# Target work function among films with (101) faces

This search goes through 9 films with (101) faces to find a work function of 3.44 eV within 0.06 eV. The calculations use PBE in VASP, one candidate at a time.

The mean nearest-neighbour distance of each candidate is known from earlier calculations. The values are listed below.

```
candidate,crystal structure,film,mean nearest-neighbour distance (Å)
CoIrSi4(101),P4/mmm,9.6 Å,2.33
NiRu(101),P4/mmm,17.0 Å,2.54
Zr2Ni(101),I4/mcm,4.1 Å,2.52
Sc2Co(101),I4/mcm,10.5 Å,2.57
NiCuRu2(101),–,"8 Å, Cu at the surface",2.48
LaMn2Si2(101),I4/mmm,3.8 Å,2.50
CoNiSi4(101),P4/mmm,12.4 Å,2.30
TiMo5(101),P4/mmm,6.0 Å,2.56
SrNi2As2(101),I4/mmm,11.6 Å,2.49
```

Earlier results for films with (101) faces show that those with a larger mean nearest-neighbour distance mostly have a smaller work function. This guides the choice among the candidates.

The search starts with TiMo5(101), which gives 3.82 eV. Since the value is too high, Sc2Co(101) is taken next for its larger mean nearest-neighbour distance of 2.57 Å. The result is 3.42 eV. This crystal meets the target within the tolerance. The search is complete.